The band gap of NaLiNb2O6 (R3) should reach 3.08 eV, within 0.01 eV. The shear strain between [0001] and [11-20] needed for this is found by PBEsol calculations in Quantum ESPRESSO. Calculations are available only at 0, +0.75, +1.5 and +2.25 %.

At 0 %, the first run yields 3.14 eV. With the value of the first run too high at the extreme setting, the search can proceed in one direction only. It continues with +0.75 %, giving 3.11 eV. The last two runs, joined by a straight line, point to about +1.50 %. The nearest setting, +1.5 %, gives 3.08 eV. The result meets the target of 3.08 eV within tolerance, so the search stops here, after three runs.